**The elastic constant C11 of crystals that contain oxygen: a screening study**

Calculations with PET-OMat-S in UPET 0.3.1 are made one candidate at a time to find which of 11 crystals that contain oxygen has an elastic constant C11 of 209.5 GPa, within 5.0 GPa. Earlier calculations give the following values of volume per atom for the candidates.

| candidate | volume per atom (Å³) |
|---|---|
| MnZnSn2O6 (R3) | 12.27 |
| In2NiO4 (spinel) | 13.24 |
| Mg2ZnCdO4 (R-3m) | 10.76 |
| ReMoO6 (P4mm) | 13.88 |
| Ag4WO4 (I4/mmm) | 14.71 |
| ZnCoO2 (P3m1) | 12.36 |
| CaZn3Cd2O6 (P3m1) | 14.80 |
| ZrFe2O4 (spinel) | 12.55 |
| BaCaWMoO8 (I-4) | 15.56 |
| BaCaMn2O6 (Fm-3m) | 11.99 |
| TiMn2MoO6 (R3) | 11.76 |

In earlier results for crystals that contain oxygen, the elastic constant C11 is mostly lower when the volume per atom is larger. This relation is used to select the next candidate. Candidate 1 is CaZn3Cd2O6, and the result is 132.4 GPa. The result is too low. The next candidate, In2NiO4, has a smaller volume per atom (13.24 Å³) and gives 145.1 GPa. The value lies below the target, so BaCaMn2O6, whose volume per atom is smaller at 11.99 Å³, is calculated next. It gives 208.2 GPa. This crystal therefore meets the criterion, and the search stops after three runs.